Biaxial strain in the (110) plane as a control on the band gap of ZnSiAs2 (I-42d)

The aim here is to find the biaxial strain in the (110) plane at which ZnSiAs2 (I-42d) attains a band gap of 1.57 eV, to within 0.03 eV. The band gap is computed with G0W0@HSE06 in VASP. The crystal structures entering these calculations had been relaxed with HSE06 in a prior step. Calculations are available only at the following settings: -3.6, -2.4, -1.2 and 0 %.

The first run, at -1.2 %, gives 1.76 eV.

The value is too high, but with only one point the direction is unclear. A run at -2.4 % gives 1.58 eV.

The value falls within the tolerance, and the search stops here, having used two runs.